# Band gap of MgSe (wurtzite) as a function of shear strain between [0001] and [11-20]

At which shear strain between [0001] and [11-20] does the band gap of MgSe (wurtzite) reach 2.471 eV, within 0.005 eV? PBEsol calculations in VASP answer this. The entries for this crystal cover 0, +1.8, +3.6 and +5.4 % and no other settings.

First run: +1.8 %, giving 2.508 eV.

The value is above the target. With one point the direction is unknown, so the next run is at 0 %, giving 2.524 eV.

Drawing a straight line through the last two runs puts the target near +6.0 %. The closest available setting is +5.4 %, which gives 2.429 eV.

A linear estimate through the last two points gives about +3.0 %, so the next run is at +3.6 %. It yields 2.473 eV.

The result meets the target of 2.471 eV within the tolerance. The search is complete.